Target band gap of Tl3AsSe3 (R3m): determination of the biaxial strain in the (10-10) plane

Calculations with HSE06@PBE in GPAW determine the biaxial strain in the (10-10) plane at which the band gap of Tl3AsSe3 (R3m) comes to 1.46 eV, within 0.01 eV. All calculations use structures relaxed earlier with PBE. The accessible settings are limited to -2, -1, 0, +1 and +2 %.

The first run, at 0 %, gives 1.43 eV. The result falls short of the target, and one run cannot show the way, so a run at +1 % follows. It yields 1.46 eV. This meets the target within the tolerance, and no further runs are needed.